To find an ionisation energy of 6.401 eV, within 0.090 eV, among 10 films with (11-20) faces, I ran LDA calculations in SIESTA 5.4.2 for one candidate after another. Structural relaxation was carried out separately, with PBEsol, prior to these calculations. Listed here is the band gap of each candidate, as obtained in earlier calculations.

| candidate | crystal structure | film | band gap (eV) |
|---|---|---|---|
| Zn4CdS5(11-20) | R3m | 5.8 Å | 2.644 |
| InTlS2(11-20) | P6_3/mmc | 3.8 Å | 1.894 |
| Al2AsP(11-20) | R3m | 7.9 Å | 1.174 |
| Al3In2AsP4(11-20) | R3m | 4.0 Å | 1.984 |
| Ge(11-20) | P6_3/mmc | 12.0 Å, H-capped | 0.937 |
| Ga3In2Sb5(11-20) | R3m | 8.9 Å | 0.648 |
| MgAlGaO4(11-20) | R3m | 4.7 Å | 2.746 |
| Mg2TeS(11-20) | P3m1 | 4.3 Å | 2.483 |
| LiGaGe(11-20) | P6_3mc | 4.2 Å | 0.209 |
| TiSiC2(11-20) | R3m | 9.5 Å | 0.722 |

The choice of the next candidate is guided by earlier results for films with (11-20) faces, in which a larger band gap mostly coincided with a higher ionisation energy.

The calculation for Ge(11-20), the first candidate, gives 4.402 eV.

The value is too low. Moving to a larger band gap, the next candidate was MgAlGaO4(11-20), with 2.746 eV, and it gave 6.721 eV.

Draw a straight line through the last two points. It reaches the target at a band gap of roughly 2.496 eV. Mg2TeS(11-20), at 2.483 eV, is the closest match left. It gives 5.753 eV.

A linear estimate from the last two points places the target near a band gap of 2.659 eV. The closest remaining candidate is Zn4CdS5(11-20), at 2.644 eV, which yielded 6.375 eV.

The result agrees with 6.401 eV, which identifies this crystal as the one sought.